Search over 14 crystals that contain mercury for a density of 4.838 g/cm³, within 0.200 g/cm³. Method: r2SCAN. Program: VASP. One candidate per run.

For every candidate, the mean atomic mass is already known. It is listed below.

| candidate | mean atomic mass (u) |
|---|---|
| CdHg3Te3Se (Cm) | 147.0 |
| Cu3HgC (Pm-3m) | 80.6 |
| Cu2HgSnTe4 (Aem2) | 119.6 |
| NaHgH3 (cubic perovskite) | 45.3 |
| HgP4 (P2_1/c) | 64.9 |
| HgTe (rock salt) | 164.1 |
| ZnHg2Se3 (P3m1) | 117.2 |
| Zn2Cd3HgS6 (Cm) | 71.7 |
| MgZnCdHgTe4 (Aem2) | 114.1 |
| Cu2HgSiS4 (Pmn2_1) | 60.5 |
| LiHgO (P4/mmm) | 74.5 |
| LuHg (CsCl type) | 187.8 |
| Na2HgSiO4 (C222_1) | 42.3 |
| CdHgS2 (P4/mmm) | 94.3 |

For crystals that contain mercury, mean atomic mass and density mostly rise together: a higher mean atomic mass, a higher density. This guides which candidate comes next.

1. Run 1 is Cu2HgSiS4. Its density comes out as 5.225 g/cm³.
2. That is too high. So the next candidate has a lower mean atomic mass: NaHgH3, with 45.3 u. It gives 6.094 g/cm³.
3. The rule of thumb fails for NaHgH3. Its result lies further from the target. Other things than the mean atomic mass matter too. Search continues. Since the value is too high, I pick Na2HgSiO4, whose mean atomic mass is lower at 42.3 u. Result: 4.875 g/cm³.

That matches 4.838 g/cm³. Search done after three runs.